## Search of point defects in crystals that contain silicon for a set value of maximum gap near the Fermi level

This section records a search among 9 point defects in crystals that contain silicon for one with a maximum gap near the Fermi level of 1.02 eV, with a tolerance of 0.10 eV. Candidates are calculated one after another with PBE using Quantum ESPRESSO. The following table lists the distance to the site's neighbours of the candidates, drawn from calculations carried out earlier.

```
candidate   crystal structure                      defect  mean distance to neighbours (Å)
Si3GeSn2N8                 Pm                     6.25% C                           1.9666
SiGe5N8                    Pm  Ga-doped, cell of 28 atoms                           1.8892
Y2SiGeO7                   Cm   N-doped, cell of 33 atoms                           1.8176
LuNbSi2O8               I-4m2  In-doped, cell of 48 atoms                           1.9980
MgSiN2                 Pna2_1                       25% B                           1.6057
Si5GeN8                    Pm  Se-doped, cell of 28 atoms                           2.2219
Si4SnC5                  P3m1                        5% B                           1.9731
Si3GeO8                  Cmmm   B-doped, cell of 24 atoms                           1.9525
Si5Ge                    P3m1   P-doped, cell of 36 atoms                           2.3415
```

Among point defects in crystals that contain silicon, a larger distance to the site's neighbours has mostly gone with a smaller maximum gap near the Fermi level in earlier results, and the choice of candidates is guided by this.

Beginning with P-doped Si5Ge, the result is 0.32 eV. Too low, so the search moves to a smaller distance to the site's neighbours. Se-doped Si5GeN8, at 2.2219 Å, yields 0.99 eV. This crystal matches the target within the tolerance and is the one sought.